## A search among crystals that contain selenium for a chosen minimum direct gap

r2SCAN+D3(BJ) calculations in GPAW, done one candidate at a time, are used to find which of 16 crystals that contain selenium has a minimum direct gap within 0.090 eV of 2.787 eV. The structures were not relaxed with the method used for these calculations. They come from an earlier relaxation with PBE.

The mean atomic mass of each candidate is already known and is listed below.

```
candidate,structure,mean atomic mass (u)
ZnIn2Se4,spinel,87
AlInCu2Se4,P-3m1,73
ZnSeO4,Cmcm,35
Cd2HgSe3,P3m1,110
MgZnCdSe3,P3m1,73
ZnIn2Se4,I-4,87
Cd4TeSe3,P3m1,102
ZnSnSeC,I2_12_12_1,69
LiGaSe2,R3m,59
Mg2Zn2SeS3,Pm,44
ZnBeTeSe,P3m1,70
ZnHgSe2,P3m1,106
ZnIn2Se4,I-42m,87
GeSe2,I-42d,77
Cd4Te3Se,Cm,114
MgCdSeS,P3m1,62
```

We can use a trend from earlier results for crystals that contain selenium: those with a higher mean atomic mass mostly show a smaller minimum direct gap.

Starting with ZnIn2Se4 (I-42m), we obtain 1.235 eV.

The result lies below the target, so we pick Mg2Zn2SeS3, whose mean atomic mass of 44 u is lower. Its result is 2.513 eV.

From a straight line through the two most recent results, the target corresponds to a mean atomic mass of about 35 u. The closest remaining crystal is ZnSeO4 (35 u), with a result of 2.832 eV.

The result is within the tolerance, so this is the crystal we were looking for.